To see where the density of NbMnP2 (P-3m1) comes to 6.134 g/cm³ within 0.009 g/cm³, I varied the pressure and calculated each case with PBE in GPAW. Any run I do has to be at one of 0, 1.5, 3 and 4.5 GPa, as no other settings are possible.

My first run, at 1.5 GPa, gave 6.077 g/cm³. The last result was too low, and since pressure raises the density, 3 GPa was the sensible next setting. That run gave 6.135 g/cm³. That falls within the tolerance, so I did not need further runs. It took two runs in all.